My question here is which of 16 crystals that contain bismuth reaches a maximum zone-centre phonon frequency without LO shift of 545.2 cm⁻¹, with a tolerance of 20.0 cm⁻¹. I answered it by calculating candidates one after another with PBEsol in VASP 6.6.1. I begin with the mean nearest-neighbour distance of the candidates, known from earlier calculations and given in the table below.

| candidate | structure | mean nearest-neighbour distance (Å) |
|---|---|---|
| RbZnBi | P4/nmm | 3.11 |
| SrBi3 | Cu3Au type | 3.53 |
| CuBiSeO | P4/nmm | 2.40 |
| Al8BiAs7 | Pmm2 | 2.47 |
| Sr2BiSbO6 | C2/m | 2.13 |
| LuBi2ClO4 | P4/mmm | 2.37 |
| Na3Bi | Fm-3m | 3.29 |
| Ba2BiPO6 | Fm-3m | 2.03 |
| Ni2BiAs | P-6m2 | 2.46 |
| CaPb2Bi2 | P-3m1 | 3.25 |
| TaPb2BiO6 | C2/m | 2.13 |
| Bi3Sb5 | R3m | 2.96 |
| Cs2LiBiBr6 | P4/mmm | 2.96 |
| Ga4BiP3 | P-43m | 2.43 |
| LaAl2BiO6 | R32 | 2.01 |
| Al5BiP4 | I-4 | 2.40 |

Among crystals that contain bismuth, a larger mean nearest-neighbour distance has mostly gone together with a lower maximum zone-centre phonon frequency without LO shift in earlier results, and I let this guide my choice.

The first candidate is Ni2BiAs, with a maximum zone-centre phonon frequency without LO shift of 264.5 cm⁻¹. Since the value falls short of the target, the next candidate should have a smaller mean nearest-neighbour distance. I chose LaAl2BiO6 (2.01 Å) and obtained 736.9 cm⁻¹. The result is above the target. Moving to a larger mean nearest-neighbour distance, I took CuBiSeO, at 2.40 Å, which gives 415.8 cm⁻¹. This is too low, so I turned to a crystal with a smaller mean nearest-neighbour distance: Sr2BiSbO6, whose mean nearest-neighbour distance is 2.13 Å. It gives 662.3 cm⁻¹. The straight line through the previous two points meets the target at a mean nearest-neighbour distance near 2.26 Å. I chose LuBi2ClO4, at 2.37 Å, as the nearest remaining candidate and found 541.9 cm⁻¹. The search is over: this is the crystal that meets the target of 545.2 cm⁻¹.